For Cs2Ge2I3Br3 (Cm), the task is to find the biaxial strain in the (001) plane at which the mean nearest-neighbour distance comes to 2.9127 Å, give or take 0.0008 Å. The runs were done with PBEsol in VASP. Keep in mind that we can only run the calculations at -3.6, -2.4, -1.2 and 0 %, so the answer has to be one of those settings.

At 0 %, the starting point, the result is 2.9261 Å. The current result is too high, and stretching a crystal usually moves its atoms apart. Putting those two together, the next setting to try was -1.2 %. It gave 2.9206 Å. From the last two runs, a linear estimate gives about -2.9 %. Taking the nearest available setting, -2.4 %, the result is 2.9132 Å. That is close enough to 2.9127 Å, so no further runs were needed.